## Looking through crystals of the CsCl type for a given maximum atomic spin moment

The goal is a maximum atomic spin moment of 0.980 μB, within 0.040 μB, found among 8 crystals of the CsCl type. The maximum atomic spin moment of each candidate is calculated in turn with r2SCAN in VASP. Before the calculations, each structure was relaxed with PBE. From earlier calculations, we already know the density of states near the Fermi level of every candidate. The table lists them.

\begin{tabular}{lr}
\hline
candidate & DOS within 0.2 eV of the Fermi level (states/eV per atom) \\
\hline
CoPd & 0.746 \\
SmCd & 3.688 \\
FeRu & 1.098 \\
CoRh & 0.661 \\
CoGe & 0.283 \\
CoPt & 0.769 \\
FeNi & 1.316 \\
CoAg & 1.149 \\
\hline
\end{tabular}

Among crystals of the CsCl type, a higher density of states near the Fermi level has mostly gone with a larger maximum atomic spin moment in earlier results. That guides the choice here. For CoAg, the first candidate, the calculation gives 2.032 μB. Since the result is too high, we turn to CoRh, which has a lower density of states near the Fermi level (0.661 states/eV per atom). It gives 2.281 μB. Against the rule of thumb, CoRh ends up further from the target. The density of states near the Fermi level is not the only thing that matters here. Since the result is too high, we turn to CoGe, which has a lower density of states near the Fermi level (0.283 states/eV per atom). It gives 0.992 μB. That matches 0.980 μB within the tolerance, so this is our crystal.